### Which biaxial strain in the (001) plane gives ScAl2GaN4 (P-42m) the wanted minimum direct gap

For ScAl2GaN4 (P-42m), we vary the biaxial strain in the (001) plane and calculate the minimum direct gap with PBEsol in Quantum ESPRESSO 7.5 until it meets 3.103 eV, within 0.020 eV. We can run calculations only at 0, +1.2, +2.4 and +3.6 %.

The search begins at 0 %, with a result of 3.345 eV. The first run uses a setting at the end of the available range and gives a value that is too high. Only settings on one side remain, so the next run uses +1.2 %, which gives 3.243 eV.

A straight line through the last two runs reaches the target at about +2.8 %. The nearest available setting is +2.4 %, which gives 3.145 eV. Since the last step did not go far enough, the next run lies beyond it, at +3.6 %, and gives 3.051 eV. The search ends without a match. +2.4 % and +3.6 % are adjacent settings whose results enclose the target of 3.103 eV, but neither lies within the tolerance. The best result comes from +2.4 %, which gives 3.145 eV. Interpolating linearly, the target corresponds to about +2.9 %.